This search addresses the biaxial strain in the (001) plane at which CaF2 (fluorite) attains a volume per atom of 13.93 Å³ (tolerance 0.05 Å³), using UPET 0.3.1 at the PET-OMat-S+D3(BJ) level. The search was confined to the discrete settings -2.4, -1.2, 0, +1.2 and +2.4 %.

The search is started at 0 %, where 13.69 Å³ is obtained.

The value obtained so far was too low. Since stretching a crystal usually gives it more volume, the search was moved to +1.2 %, where 13.93 Å³ was obtained.

With this value, the target of 13.93 Å³ is reached within the tolerance after two runs, and the search was stopped.